Which of 12 crystals that contain selenium has an effective electron mass of 0.31 mₑ, within 0.01 mₑ? The effective electron mass is calculated with PBE+D3(BJ) in GPAW, one candidate at a time. Relaxation of the structures had been done earlier, with PBEsol. The candidates and their band gaps, as obtained in earlier calculations:

```
candidate           band gap (eV)
Ga2In2SeS3 (Pm)               1.1
Zn2TeSe (P3m1)                0.6
Zn3CdTe3Se (P3m1)             0.3
Li8Se3S (Pm-3m)               3.7
MgZn2CdSe4 (P3m1)             1.0
Zn2Cd2TeSe3 (P3m1)            0.6
Cd2SeS (P-4m2)                0.8
Zn3Se2S (P3m1)                1.4
ZnGa2Se4 (I-4)                1.6
ZnCd3Se4 (P3m1)               0.7
MgZn3Se4 (I-42m)              1.6
MgZnCd2Se4 (Amm2)             1.1
```

In earlier results for crystals that contain selenium, band gaps and effective electron masses mostly rise together: a larger band gap, a larger effective electron mass. The selection follows this trend. MgZn2CdSe4 comes first and gives 0.11 mₑ. Since that is too low, Li8Se3S, with a larger band gap of 3.7 eV, is next. Result: 0.31 mₑ. It meets the target 0.31 mₑ, and the search ends with this crystal.